Which of 10 crystals of three elements has a c-axis lattice thermal conductivity at 300 K of 21.1 W/(m K), to within 1.0 W/(m K)? The c-axis lattice thermal conductivity at 300 K is calculated with PBEsol in the unnamed code, one candidate at a time.

From earlier calculations, the transverse speed of sound of each candidate is already known, as listed below.

```
candidate          transverse speed of sound (km/s)
Zn5Te2Se3 (R3m)                                2.18
ZnGeAs2 (I-42d)                                2.74
CdSnAs2 (I-42d)                                2.06
Ga3In2Sb5 (I-4m2)                              2.12
CdGeAs2 (I-42d)                                2.27
In2AsP (I-42d)                                 2.37
CdPbAs2 (I-42d)                                1.69
Al7Sb3As4 (R3m)                                2.92
CdSiAs2 (I-42d)                                2.52
Al6AsN5 (P31m)                                 5.12
```

Previous results for crystals of three elements suggest that a higher transverse speed of sound generally accompanies a higher c-axis lattice thermal conductivity at 300 K. The choice of candidate is guided by this.

Take Ga3In2Sb5 first. Its calculated c-axis lattice thermal conductivity at 300 K is 7.5 W/(m K). Since the value is too low, we choose Al7Sb3As4, with a higher transverse speed of sound of 2.92 km/s, and obtain 16.1 W/(m K). That is too low, so we turn to a crystal with a higher transverse speed of sound: Al6AsN5, whose transverse speed of sound is 5.12 km/s. It gives 48.4 W/(m K). Taking the results so far together with the rule that has guided the search, the crystal we are looking for should have a transverse speed of sound between 2.92 km/s and 5.12 km/s. None of the candidates not yet tried falls within that range, so the search ends here. The closest result was that of Al7Sb3As4, at 16.1 W/(m K).